### Target band gap of Si3Ge3N8 (C2): scan over share of Si replaced by Sn

Calculations with GLLB-SC in GPAW were used to find the share of Si replaced by Sn giving Si3Ge3N8 (C2) a band gap of 4.3 eV, within 0.2 eV. These calculations used structures relaxed previously with PBE. Only the settings 0, 33.3, 66.7 and 100 % were available for the runs.

A first run at 66.7 % gave 2.3 eV. The result fell short of the target, but a single run gave no direction. A second run at 0 % gave 4.4 eV.

This was within the tolerance, and the search ended after two runs. Interpolation between the runs put the exact value of 4.3 eV at about 3.2 %.